## Finding the share of Cu replaced by Ag that gives CuRu (R-3m) a chosen mean nearest-neighbour distance

We want the share of Cu replaced by Ag that brings the mean nearest-neighbour distance of CuRu (R-3m) to 2.68 Å. A deviation of up to 0.01 Å is accepted. The runs use PET-OMAD-S, in UPET. Runs are only possible at 0, 25, 50, 75 and 100 %.

At 0 %, the starting point, the value is 2.61 Å. Starting at an extreme setting gave a value that was too low. Only one direction is now open. The next run uses 50 % and returns 2.64 Å. We have not gone far enough. The next run is at 75 %, a step further on. It returns 2.68 Å. This is within the tolerance, so the search ends.

Here are all the runs from this section, listed in the order they were made.

| share replaced (%) | mean nearest-neighbour distance (Å) |
|---|---|
| 0 | 2.61 |
| 50 | 2.64 |
| 75 | 2.68 |